I ran rev-vdW-DF2 in VASP to find the pressure at which Sc2Sb2Te3Se3 (Pm) reaches a lattice parameter a of 6.85 Å. The tolerance was 0.01 Å. At the moment the only settings I can compute are 0, 1, 2 and 4 GPa.

The first run, at 0 GPa, gives 7.04 Å.

Right now the value is too high. Since pressure usually shortens the lattice parameters, I moved to 1 GPa. The value there is 6.99 Å.

A linear estimate through the last two runs points to about 3.8 GPa. 4 GPa is the nearest setting available, and it gives 6.86 Å.

That is within the tolerance, so the search stops here.